## Finding a crystal with a set Fermi velocity among crystals that contain manganese

The question is which of 8 crystals that contain manganese has a Fermi velocity of 4.876 ×10⁵ m/s, within 0.080 ×10⁵ m/s. I answer it by calculating the candidates one after another with PW91 in SIESTA 5.4.2. Before these calculations, the structures had been relaxed with PBEsol.

The candidates are listed below with their known values of mean atomic mass.

| candidate | mean atomic mass (u) |
|---|---|
| MnCrC2 (Amm2) | 32.74 |
| TaMnC2 (Amm2) | 64.98 |
| MnPdTe2 (P-3m1) | 104.14 |
| MnFeNiPd (P4mm) | 68.97 |
| MnCo2Sb (Heusler) | 73.64 |
| MnFe3 (P2/m) | 55.62 |
| VMnC2 (Amm2) | 32.48 |
| MnPt3 (Cu3Au type) | 160.04 |

I used a trend from earlier results for crystals that contain manganese. Those with a higher mean atomic mass mostly also have a higher Fermi velocity.

I started with MnFeNiPd. Its Fermi velocity comes out as 3.778 ×10⁵ m/s. The value is below the target. I therefore chose MnPdTe2, with its higher mean atomic mass of 104.14 u, and got 6.036 ×10⁵ m/s. A straight line through the last two results puts the target at a mean atomic mass of about 86.07 u. Of the remaining candidates, MnCo2Sb comes nearest (73.64 u), and it gives 4.916 ×10⁵ m/s. This crystal is the one that matches the target of 4.876 ×10⁵ m/s, so the search is complete.